For Pd2SiGe (P2_1/m), the volume per atom should be 16.032 Å³, within 0.004 Å³. Which biaxial strain in the (010) plane gives this? SevenNet-l3i5 calculations in SevenNet are used to find out. We can run the calculation at 0, +0.75, +1.5 and +2.25 % only.

At 0 %, the first run gives 15.965 Å³.

The current value is too low. Physics tells us that stretching a crystal usually gives it more volume. This points to +1.5 %, which gives 16.029 Å³.

The result is close enough to 16.032 Å³. The search ends after two runs.